Volume per atom of Si4SnC5 (R3m) as a function of strain along [0001] under uniaxial stress

Target: volume per atom of Si4SnC5 (R3m) equal to 11.53 Å³ (tolerance 0.01 Å³). Varied: strain along [0001] under uniaxial stress. Method: MACE-MPA-0, MACE 0.3.16. Calculations are available only at -1.6, -0.8, 0, +0.8 and +1.6 %.

The search starts at 0 %, which gives 11.63 Å³. The current value is too high. Since stretching a crystal usually gives it more volume, the next setting is -1.6 %, which gives 11.51 Å³.

Since the target is bracketed by -1.6 % and 0 %, -0.8 % is tried next. It gives 11.57 Å³. Result: no setting within the tolerance. Neighbouring settings -1.6 % and -0.8 % give values on either side of 11.53 Å³. The nearer one is -1.6 %, at 11.51 Å³. Interpolating linearly, 11.53 Å³ would be reached at about -1.33 %.